Which biaxial strain in the (0001) plane brings the mean nearest-neighbour distance of NiCl2 (R-3m) to 2.3728 Å? We accept anything within 0.0010 Å. To find out, we run PET-OMat-S+D3(BJ) in UPET 0.3.1. There are runs at -3, -2, -1 and 0 %. Those are the only settings we can use.

The first run is at 0 %. It gives 2.3822 Å. Right now we are too high. From physics, stretching a crystal usually moves its atoms apart. So the next run should use -1 %. That run gives 2.3722 Å. That result falls inside the tolerance. The search ends here, with two runs in total. If we interpolate between the runs, we get about -0.94 % for exactly 2.3728 Å.